Search among crystals that contain silicon for a wanted shear modulus

Among 9 crystals that contain silicon, we looked for a crystal with a shear modulus of 37.80 GPa, within 3.00 GPa. Each candidate was calculated separately with r2SCAN in VASP. For each candidate, the mean nearest-neighbour distance was available from previous calculations. These values are listed here.

```
candidate  structure  mean nearest-neighbour distance (Å)
SiSnC2        P6_3mc                                 1.95
SiC           P6_3mc                                 1.88
Ca6SiGeO2      Fm-3m                                 2.55
Ni3PtSi8       Pm-3m                                 2.36
LaYSi2O7          C2                                 1.75
Co3IrSi4          R3                                 2.32
Si3Ge          P-4m2                                 2.37
SiGe           P-3m1                                 2.40
Ba6SiGeO2     P4/mmm                                 2.90
```

Earlier results for crystals that contain silicon showed that those with a larger mean nearest-neighbour distance mostly had a lower shear modulus, and this guided the choice of candidates. The search began with SiGe. Its shear modulus was calculated as 62.85 GPa. With the result too high, we chose Ca6SiGeO2, whose mean nearest-neighbour distance of 2.55 Å was larger. Its calculation gave 55.64 GPa. That was too high, so a crystal with a larger mean nearest-neighbour distance came next: Ba6SiGeO2, whose mean nearest-neighbour distance was 2.90 Å. It gave 27.96 GPa. The search ended without a match. From the results so far and the rule that guided the search, the wanted crystal was expected to have a mean nearest-neighbour distance between 2.55 Å and 2.90 Å, but none of the untried candidates fell in that range. The closest result was that of Ba6SiGeO2, at 27.96 GPa.